At which biaxial strain in the (10-10) plane does MgZnO2 (R3m) reach a strain normal to the plane of 1.976 %, within 0.200 %? PBE calculations in VASP answer this. The search is restricted to the settings -2, -1, +1 and +2 %.

The first run, at +1 %, gives -0.960 %. So far the value is too low, and a crystal that is stretched in a plane usually gets thinner across it. This points to -1 %, giving 0.964 %.

Drawing a straight line through the last two results gives roughly -2.1 %. The closest setting, -2 %, yields 1.951 %. This is within the tolerance of the target, so the search ends.